Among 8 crystals that contain fluorine, the search looks for a minimum direct gap of 8.2 eV, within 0.2 eV. Each candidate receives its own calculation with RPBE in VASP. The calculations use crystal structures relaxed beforehand with another method, PBE.

The following table lists the mean atomic mass of each candidate, which is already known.

<table>
<tr><th>candidate</th><th>structure</th><th>mean atomic mass (u)</th></tr>
<tr><td>LiBF4</td><td>Cmcm</td><td>16</td></tr>
<tr><td>NaBF4</td><td>Cmcm</td><td>18</td></tr>
<tr><td>AgBF4</td><td>Cmcm</td><td>32</td></tr>
<tr><td>SnF2</td><td>P4_12_12</td><td>52</td></tr>
<tr><td>Rb2SnF6</td><td>P-3m1</td><td>45</td></tr>
<tr><td>CuBF4</td><td>Cmcm</td><td>25</td></tr>
<tr><td>CaClF</td><td>P6_3/mmc</td><td>32</td></tr>
<tr><td>BaZnPF</td><td>P4/nmm</td><td>63</td></tr>
</table>

Among crystals that contain fluorine, a higher mean atomic mass mostly goes with a smaller minimum direct gap, according to earlier results. The search uses this to choose candidates. BaZnPF comes first and gives 0.5 eV. The value is too low, so NaBF4, with a lower mean atomic mass of 18 u, comes next and gives 8.3 eV. This crystal meets the target of 8.2 eV, so no further candidate follows.